## Mean nearest-neighbour distance of Co2NiSe4 (spinel) as a function of biaxial strain in the (001) plane

For Co2NiSe4 (spinel), the biaxial strain in the (001) plane is sought at which the mean nearest-neighbour distance equals 2.2719 Å, within 0.0010 Å. Calculations with PBEsol, carried out in the unnamed plane-wave code, provide the answer. It should be understood that results can be obtained solely at -3, -2, -1 and 0 %.

Starting at -3 %, one obtains 2.2560 Å. At this stage the result is too low. It is known that stretching a crystal usually moves its atoms apart, and the search therefore moves to -2 %, where the value is 2.2631 Å. Drawing a straight line through the two most recent results, one expects the target at roughly -0.8 %. At -1 %, the nearest setting to this, the value is 2.2718 Å. This value lies within the tolerance, so no further runs are needed.